**Hunting for a particular density among crystals that contain nickel**

Which of 11 crystals that contain nickel has a density of 11.17 g/cm³, to within 0.20 g/cm³? To find out, the density is calculated for one candidate at a time with LDA in SIESTA 5.4.2. For every candidate, the mean atomic mass is known in advance:

```
candidate	structure	mean atomic mass (u)
Ni2PtSi4Ge	P2/m	62
NiPd	R-3m	83
FeNi2Pd	R3m	70
NiSi2	fluorite	38
MgNiO2	R-3m	29
NiPt2IrSi4	Pm	94
AlNi2	I4/mmm	48
CoNi2Cu	P2/m	60
CoNiSi2	Pmn2_1	43
NiPdGe	P6_3/mmc	79
ZrTi2NiSi4	Pmm2	45
```

Previous results for crystals that contain nickel suggest a useful rule: where the mean atomic mass is higher, the density is mostly higher too. The search makes use of this.

For NiPt2IrSi4, the first crystal calculated, the density is 11.38 g/cm³. Since the value is above the target, a crystal with a lower mean atomic mass comes next. NiPdGe, whose mean atomic mass is 79 u, yields 10.14 g/cm³. The last result is too low. Going to a higher mean atomic mass means NiPd, with 83 u, and its result is 11.15 g/cm³. At 11.15 g/cm³, NiPd is close enough to 11.17 g/cm³, so the search ends after three runs.